The question here is at which strain along [110] under uniaxial stress the transverse strain of AlNi (CsCl type) reaches −0.21 %, within 0.05 %, and we answer it with mBEEF calculations in VASP 6.6.1. Runs are only possible at the following settings: -2, -1, +1 and +2 %.

At −1 %, the first calculation yields 0.24 %. Our current value is too high. Physics points the way here: a crystal that is stretched in one direction usually shrinks across it. Following that, we moved to +1 % and obtained −0.23 %. That is close enough to the target of −0.21 %, and no further runs are needed.